### A wanted c-axis lattice thermal conductivity at 300 K for MgZn2O3 (I4/mmm) by adjusting the strain along [001] under uniaxial stress

The question is which strain along [001] under uniaxial stress gives MgZn2O3 (I4/mmm) a c-axis lattice thermal conductivity at 300 K of 10.2 W/(m K), with a tolerance of 0.1 W/(m K). PBEsol calculations in Quantum ESPRESSO settle it. The available settings are -2.25, -1.5, -0.75 and 0 %. No other setting can be run.

At 0 %, the first calculation gives 9.8 W/(m K).

The first run used the setting at one end of the range, and its result was too low. Only settings on one side remain, so the next run used -0.75 %, which gave 10.2 W/(m K).

This is within the tolerance. The search is complete after two runs.